**Which of the crystals that contain indium has the desired band gap**

The target is a band gap of 0.255 eV, with a tolerance of 0.060 eV, and the candidates are 12 crystals that contain indium. Their band gap is calculated one by one with LDA in CP2K. Earlier calculations provide the formation energy of each candidate, and the table below summarises them.

| candidate | structure | formation energy (eV/atom) |
|---|---|---|
| In3As2P | C2 | −0.209 |
| AlGaInN3 | P3m1 | −0.832 |
| GaInN2 | Cm | −0.452 |
| In2HgTe4 | I-4 | −0.286 |
| GaInAsN | Pm | −0.110 |
| AlIn2As3 | I-4m2 | −0.295 |
| In3P2N | P3m1 | −0.058 |
| Y2AlInN4 | P2/m | −1.350 |
| Cr4GaInC2 | P-6m2 | −0.111 |
| YScIn2N4 | P2/m | −1.127 |
| YSc2In2N5 | R3m | −1.366 |
| Ga2InAs3 | I-4m2 | −0.269 |

For crystals that contain indium, it is known from earlier results that the formation energy and the band gap mostly move in opposite directions: those with a higher formation energy tend to have a smaller band gap. This served as a guide in choosing. The first candidate is YScIn2N4, and its band gap comes out as 1.810 eV. This is too high, so a crystal with a higher formation energy is tried next: In3P2N, whose formation energy is −0.058 eV/atom. It gives 0.000 eV. A straight line through the last two results puts the target at a formation energy of about −0.209 eV/atom. Of the remaining candidates, In3As2P comes nearest, with −0.209 eV/atom, and it gives 0.000 eV. Since the result lies below the target, the next candidate should have a lower formation energy. This is GaInN2, with −0.452 eV/atom, and its calculation gives 0.536 eV. By a linear estimate from the last two runs, the target lies at a formation energy of about −0.325 eV/atom. The calculation for the nearest remaining candidate, AlIn2As3 with −0.295 eV/atom, gives 0.283 eV. The search is complete with AlIn2As3, which reaches 0.283 eV and so meets the target of 0.255 eV after five runs.